At what share of As replaced by Bi does the shear modulus of YAs (rock salt) reach 55 GPa, to within 1 GPa? This is answered with a series of PBEsol calculations in VASP. Only the settings 0, 25, 50, 75 and 100 % are available for runs in this workflow.

A first calculation at 75 % returns 38 GPa. Since the value is too low and one run gives no sense of direction, 50 % is tried next. The result is 42 GPa. The last step went the right way but not far enough, so the next run is at 25 %. It gives 48 GPa. Since the value has moved towards the target but not reached it, 0 % is tried next, with a result of 55 GPa. The result is close enough to 55 GPa, and the search stops here after four runs.